The aim is to find, among 11 crystals of four elements, a crystal whose minimum direct gap is 0.70 eV to within 0.09 eV. Candidates were calculated one after another using r2SCAN+rVV10 in the unnamed code.

The following table lists the formation energy of each candidate, taken from earlier calculations.

\begin{tabular}{lr}
\hline
candidate & formation energy (eV/atom) \\
\hline
YCuCl2F2 (P4mm) & -2.60 \\
ScAlIn2O6 (P-6m2) & -2.70 \\
Ba2LaNbO6 (C2/m) & -3.36 \\
GeSnSeS (Pm) & -0.39 \\
YSc3AlN5 (R3m) & -1.96 \\
Pt4SeS3O4 (P3m1) & -0.47 \\
BaCaTi2O6 (P4mm) & -3.47 \\
LaGaIn2O6 (R3) & -2.39 \\
Al3GaInP5 (R3m) & -0.59 \\
ZrHfGe2O8 (Pmmm) & -2.70 \\
GeSnBi4Te8 (C2/m) & -0.23 \\
\hline
\end{tabular}

Within crystals of four elements, the formation energy and the minimum direct gap have mostly moved in opposite directions in earlier results, those with a higher formation energy having a smaller minimum direct gap. The next candidate is chosen accordingly.

The search begins with LaGaIn2O6, which gives 2.80 eV. To lower the result, a candidate with a higher formation energy is needed. GeSnBi4Te8, at -0.23 eV/atom, gives 0.76 eV. This crystal meets the target within the tolerance and is the one sought.